We seek the biaxial strain in the (010) plane at which the volume per atom of Zr2Cu (C2/m) comes to 18.31 Å³, within 0.02 Å³. Each run is a calculation with PBEsol in the unnamed code. Only the settings -3.6, -2.4, -1.2 and 0 % can be computed.

Starting at 0 %, we obtain 18.80 Å³. At this stage the value is too high. Because stretching a crystal usually gives it more volume, the search moves to -2.4 %. The result is 18.44 Å³.

By a linear estimate, the target lies at about -3.3 %. The closest setting we can use is -3.6 %, which gives 18.31 Å³. This value is close enough to the target of 18.31 Å³. No further run is needed.